We run VASP 6.6.1 with r2SCAN on Hf2TaSi2 (P4/mbm) and change the thickness of a film with (100) faces until the density of states near the Fermi level lands on 0.769 states/eV per atom, within 0.010 states/eV per atom. The runs are limited to 6.8, 10.2, 13.6 and 16.9 Å, and nothing in between.

Our first try is at 13.6 Å, and it comes out at 0.628 states/eV per atom.

That is too low, and one run doesn't tell us which way to go, so we try 6.8 Å next, which gives 0.763 states/eV per atom. We are within the tolerance now, so we can stop. In total it takes two runs.